### The mean nearest-neighbour distance of Li2InPb (Heusler) as a function of biaxial strain in the (001) plane

The question considered here is the biaxial strain in the (001) plane at which Li2InPb (Heusler) attains a mean nearest-neighbour distance of 3.0175 Å, with a tolerance of 0.0010 Å. Calculations with PET-MAD-S 1.6, carried out in UPET 0.3.1, are used to answer it. Calculations are available only at 0, +1, +2 and +3 %.

A first calculation at +1 % yields 3.0075 Å. Stretching a crystal usually moves its atoms apart, as is known. As the value so far is too low, the search continues with +2 %, which produces 3.0170 Å. This satisfies the tolerance. The search therefore ends, having required two runs in total.